The aim is to find which of 9 crystals that contain platinum has a maximum atomic spin moment of 2.733 μB, to within 0.040 μB. The maximum atomic spin moment is calculated with PBEsol in GPAW, one candidate at a time. Before these calculations, the crystal structures were relaxed with PBE. For each candidate, the density of states near the Fermi level is already known from previous calculations and is tabulated below.

```
candidate          DOS within 0.2 eV of the Fermi level (states/eV per atom)
CrFeNiPt (P4mm)                                                         0.99
FePdPt (P3m1)                                                           0.79
MnFePt6 (P4/mmm)                                                        0.84
CoPt (CsCl type)                                                        1.70
CoPd2Pt (Cm)                                                            1.14
Fe2Pt (CdI2 type)                                                       1.07
Fe2PdPt (P4/mmm)                                                        0.66
MnFe4Ni3Pt2 (Pm)                                                        0.74
FePt5 (P-3m1)                                                           1.26
```

Earlier results for crystals that contain platinum show that those with a higher density of states near the Fermi level mostly have a smaller maximum atomic spin moment. This trend, which holds for crystals that contain platinum, guides the choice of candidates. First, MnFe4Ni3Pt2 is calculated, giving a maximum atomic spin moment of 3.158 μB. Too high, so the search moves to a higher density of states near the Fermi level. CrFeNiPt, at 0.99 states/eV per atom, yields 2.729 μB. This is the crystal sought, as its value is close enough to 2.733 μB.